For Mg2ZnO3 (I4/mmm), runs with PBEsol in Quantum ESPRESSO search for the biaxial strain in the (001) plane that brings the longitudinal speed of sound to 7.85 km/s, within 0.02 km/s. Sampling is restricted to 0, +0.75, +1.5 and +2.25 %, with nothing in between.

Starting at 0 % yields 8.06 km/s. Starting from an extreme setting gave a value that was too high. That leaves settings on one side only, and +1.5 % comes next, with a result of 7.84 km/s. This falls within the tolerance, so the search for 7.85 km/s ends with two runs. Exactly 7.85 km/s would correspond, by interpolation, to about +1.432 %.